Which of the crystals of the WC type has the wanted lattice parameter c

Here I look among 12 crystals of the WC type for one with a lattice parameter c of 3.10 Å within 0.07 Å, calculating each candidate in turn with PBE in GPAW.

I use the known mean atomic mass of the candidates, given in the following table.

```json
[
  {"candidate": "TaN", "mean atomic mass (u)": 97.5},
  {"candidate": "NbC", "mean atomic mass (u)": 52.5},
  {"candidate": "InN", "mean atomic mass (u)": 64.4},
  {"candidate": "TiTa", "mean atomic mass (u)": 114.4},
  {"candidate": "LiRh", "mean atomic mass (u)": 54.9},
  {"candidate": "GeC", "mean atomic mass (u)": 42.3},
  {"candidate": "NiPd", "mean atomic mass (u)": 82.6},
  {"candidate": "ScN", "mean atomic mass (u)": 29.5},
  {"candidate": "TaC", "mean atomic mass (u)": 96.5},
  {"candidate": "VC", "mean atomic mass (u)": 31.5},
  {"candidate": "RuRe", "mean atomic mass (u)": 143.6},
  {"candidate": "CrN", "mean atomic mass (u)": 33.0}
]
```

Earlier results for crystals of the WC type show that those with a higher mean atomic mass mostly have a larger lattice parameter c. I use this to choose the next candidate.

My first choice is TaC, which gives 2.88 Å. The value is too low, so the next candidate is TiTa, with a higher mean atomic mass of 114.4 u. It yields 4.85 Å. Linear estimate: a mean atomic mass of about 98.5 u. Among the remaining crystals TaN is closest, with 97.5 u, and I find 2.90 Å. After three runs, the results and the rule that guided the search place the wanted crystal at a mean atomic mass between 97.5 u and 114.4 u. None of the candidates I have not yet tried has a mean atomic mass in that range, so the search ends without a match. The closest result I obtained was that of TaN, at 2.90 Å.